## Target strain normal to the plane for GaMo3 (Pm-3n): search over the biaxial strain in the (001) plane

The question is at which biaxial strain in the (001) plane the strain normal to the plane of GaMo3 (Pm-3n) reaches −1.100 %, within 0.100 %. It is answered by PBE calculations in VASP. No settings other than -2, -1, +1 and +2 % are accessible for the runs.

The first run is made at +1 %, and −0.586 % is obtained.

It is known that a crystal that is stretched in a plane usually gets thinner across it. With the current value too high, the search was therefore moved to +2 %, which gave −1.142 %.

This result is accepted, as it falls within the tolerance of the target. The search required two runs.

An exact −1.100 % would be expected at about +1.92 %, as interpolated between the runs.